The target is a mean nearest-neighbour distance of 2.3952 Å for ThO2 (fluorite), with a tolerance of 0.0020 Å. The biaxial strain in the (001) plane is varied between runs, each calculated with PBEsol in the unnamed plane-wave code. At settings other than -2, -1, 0, +1 and +2 %, no runs could be done.

At 0 %, the first calculation yields 2.4064 Å.

It is known that stretching a crystal usually moves its atoms apart. With the current value too high, the search therefore moves to -2 %, where the result is 2.3855 Å.

Drawing a straight line through the two most recent results gives an estimate of about -1.1 %. At the nearest available setting, -1 %, the value is 2.3957 Å.

This result is close enough to the target of 2.3952 Å, so the search stops here, after three runs in total.